**Locating the biaxial strain in the (11-20) plane that yields a desired volume per atom for GaAlSb2 (P3m1)**

The aim is a volume per atom of 30.2 Å³ (tolerance 0.1 Å³) for GaAlSb2 (P3m1), to be reached by varying the biaxial strain in the (11-20) plane. Calculations use MACE-MPA-0 in MACE 0.3.16. Only the settings -1, 0, +1 and +2 % are admissible for the calculations.

The search begins at −1 %, with a result of 29.5 Å³.

The value obtained so far is too low. It is known that stretching a crystal usually gives it more volume, so the search moves to +1 % and obtains 30.2 Å³.

The search is complete after two runs, since this value matches the target within the tolerance.